# Search over share of Cd replaced by Ca for a target Poisson's ratio in CdO (rock salt)

For CdO (rock salt), the share of Cd replaced by Ca was sought at which the Poisson's ratio equalled 0.332 to within 0.007. All runs used PBEsol in VASP 6.6.1. Runs were possible only at 0, 25, 50, 75 and 100 %.

Run one was done at 75 % and gave 0.248.

The first value was below the target. A probe at 50 % was made next and yielded 0.279.

The last two runs, joined by a straight line, indicated about 7 %. At 0 %, the closest available, the result was 0.349.

With the target between the values at 0 % and 50 %, 25 % was chosen next, giving 0.313.

Although 0.332 fell between the results for 0 % and 25 %, neither was within the tolerance, and these two settings were adjacent. The closest run was 0 %, which gave 0.349. By linear interpolation, the target corresponded to about 12 %.